**The mean nearest-neighbour distance across crystals of space group R3m and the search for a target value**

Using r2SCAN+D3(BJ)-ATM in the unnamed plane-wave code, we calculate the mean nearest-neighbour distance of 11 crystals of space group R3m one by one until a value of 2.77 Å, within 0.03 Å, is found. Each candidate's mean atomic mass is available beforehand and is shown below.

```
candidate,mean atomic mass (u)
GaInSe2,85.62
NaNbO3,32.78
Al2GaIn2Sb5,96.21
KNaNb2O6,34.39
Cd5Te4Se,115.14
Zn5Te4Se,91.63
Al4GaSbAs4,59.91
Ga4In4BiSb3As4,100.76
Hg5Te4Se,159.23
WTeS,114.50
Al2GaIn2As5,72.79
```

Earlier results for crystals of space group R3m show a tendency for the mean nearest-neighbour distance to be larger when the mean atomic mass is higher. This is used to guide the selection.

1. The search begins with Al4GaSbAs4. Its mean nearest-neighbour distance is 2.46 Å.
2. With the result below the target, we continue with Al2GaIn2Sb5, whose mean atomic mass is higher at 96.21 u. It gives 2.69 Å.
3. The last two results define a straight line that reaches the target at a mean atomic mass of about 108.84 u. The nearest candidate still available is WTeS, with 114.50 u, and its result is 2.52 Å.
4. The result for WTeS moved away from the target, against the rule of thumb, so the mean atomic mass is not all that counts. The search continues. With the result below the target, we continue with Hg5Te4Se, whose mean atomic mass is higher at 159.23 u. It gives 2.78 Å.

The search thus ends with this crystal, which meets the target within the tolerance.